### Which of the crystals of three elements has the mean nearest-neighbour distance I need

Among 11 crystals of three elements, I wanted one with a mean nearest-neighbour distance of 2.08 Å, to within 0.03 Å. The mean nearest-neighbour distance was calculated with r2SCAN in the unnamed plane-wave code for one candidate at a time. For each candidate the mean atomic mass is already known and given here.

| candidate | mean atomic mass (u) |
|---|---|
| GeSiC2 (P-4m2) | 31.18 |
| SrCd3O4 (Pm-3m) | 61.11 |
| Ga2InP3 (Imm2) | 57.86 |
| CsNaSe (half-Heusler) | 78.29 |
| AlInO3 (P6_3/mmc) | 37.96 |
| Mg3ZnO4 (P2/m) | 25.29 |
| GaBP2 (P3m1) | 35.62 |
| ZnCu2Ag (Heusler) | 75.09 |
| HfNbN2 (P-6m2) | 74.85 |
| LaLuO3 (P3m1) | 72.38 |
| In6AsP5 (C222) | 76.56 |

Among crystals of three elements, a higher mean atomic mass has mostly gone with a larger mean nearest-neighbour distance in earlier results, so I let that guide which candidate to try.

1. The search starts at CsNaSe, whose mean nearest-neighbour distance is 3.41 Å.
2. Above the target, so I went to a lower mean atomic mass. GeSiC2 (31.18 u) gives 1.91 Å.
3. Drawing a straight line through the last two results points to a mean atomic mass near 36.52 u. I ran GaBP2, with 35.62 u, and got 2.08 Å.

That matches the target of 2.08 Å within the tolerance, so this crystal is the one, found after three runs.